Finding a match in Young's modulus among crystals of four elements

I wanted one of 13 crystals of four elements with a Young's modulus of 136.6 GPa, within 8.0 GPa. The candidates were calculated one by one with PBEsol in VASP 6.6.1. The table below lists the formation energy of each candidate, as known from earlier calculations.

```
candidate    structure  formation energy (eV/atom)
Si2GeSnO8           Pm                       −2.20
Be3Cd3Se5S        P3m1                       −0.59
Cs2TeBr3Cl3       Fmm2                       −1.32
In2SiGeO7           Cm                       −2.03
Ba2NiMoO6        Fm-3m                       −2.29
ScCdPS             R3m                       −0.81
In3SbAsP            Pm                       −0.13
KLuSn2O6        P4/mmm                       −2.10
Al5Sb3AsP           Cm                       −0.23
YbYAl2O6         P-3m1                       −3.40
ZnInPS             R3m                       −0.44
Mg2Zn3Se2S3        R3m                       −0.96
Zn2Cd2TeSe3       P3m1                       −0.53
```

Looking at earlier results for crystals of four elements, those with a higher formation energy tend to have a lower Young's modulus. I used that to pick candidates.

In3SbAsP comes first, at 65.3 GPa. Since the result is below the target, I picked a crystal with a lower formation energy, ScCdPS with −0.81 eV/atom, and got 33.1 GPa. ScCdPS went in the opposite direction to what the formation energy suggested, so the formation energy is only a rough guide. Since the result is below the target, I picked a crystal with a lower formation energy, KLuSn2O6 with −2.10 eV/atom, and got 223.6 GPa. Going by a straight line through the last two results, the target sits at roughly −1.51 eV/atom in formation energy. Next is Cs2TeBr3Cl3 (−1.32 eV/atom), the closest match left, at 15.8 GPa. A straight-line fit to the last two points suggests a formation energy of about −1.77 eV/atom. That makes In2SiGeO7 (−2.03 eV/atom) the best remaining pick, and it comes out at 137.9 GPa. It's within the tolerance, so this is the one. Total: five runs.